Calculations with PBEsol+D3(BJ) in GPAW are used to find the share of Li replaced by Na at which Li2O (antifluorite) has a mean nearest-neighbour distance of 2.28 Å. A deviation of up to 0.02 Å is accepted. The available settings are 0, 37.5, 62.5, 75 and 100 %, and no others can be run.

At 62.5 %, the first value is 2.22 Å. This is below the target, and one run cannot tell which way to move. A second run at 75 % gives 2.29 Å. That lies within the tolerance around the target of 2.28 Å. The search stops here. Interpolated between the runs, 2.28 Å itself lies at about 73.2 %.